The question addressed here is at which pressure the lattice parameter a of BiSbTe3 (P3m1) equals 4.3239 Å to within 0.0030 Å. Calculations with r2SCAN+D3(BJ) in GPAW are used to answer it. The available runs are restricted to the settings 0, 0.5, 1 and 2 GPa.

The initial run is made at 0.5 GPa and gives 4.3183 Å. As the current value is too low and pressure usually shortens the lattice parameters, the search moves to 0 GPa. The result there is 4.3309 Å. The results for 0 GPa and 0.5 GPa enclose the target of 4.3239 Å, but both miss it by more than the tolerance, and no other setting lies between them. The best available result is 4.3183 Å, for 0.5 GPa. A linear estimate puts the target at about 0.28 GPa.